# Tuning the density of EuSnN2 (P3m1) through the biaxial strain in the (10-10) plane

The task was to set the biaxial strain in the (10-10) plane so that EuSnN2 (P3m1) had a density of 6.749 g/cm³, within 0.008 g/cm³. Calculations with PBE in VASP answered it. Runs were possible only at -3, -2, -1 and 0 %.

At -3 %, the first run gave 6.915 g/cm³.

So far the result was too high. It is known that stretching a crystal usually lowers its density. That pointed to -2 % as the next setting. The run gave 6.858 g/cm³.

A straight line through the last two runs reached the target at about -0.1 %. The nearest available setting was 0 %. It gave 6.748 g/cm³.

This was within the tolerance. The search stopped.